Tuning MgZnO2 (Cm) to a set mean nearest-neighbour distance through the biaxial strain in the (001) plane

Search for MgZnO2 (Cm): at what biaxial strain in the (001) plane is the mean nearest-neighbour distance equal to 1.9700 Å, within 0.0009 Å? Each run is a PBEsol calculation in VASP 6.6.1. Runs are available only at -1.5, -0.75, 0, +0.75 and +1.5 %.

At 0 %, the first run gives 1.9679 Å.

The value is too low, and stretching a crystal usually moves its atoms apart. So +0.75 % comes next. It gives 1.9723 Å. Result: no setting found. The target, 1.9700 Å, sits between the values for the neighbouring settings 0 % and +0.75 %. 0 % is nearest with 1.9679 Å. A linear estimate places 1.9700 Å at about +0.36 %.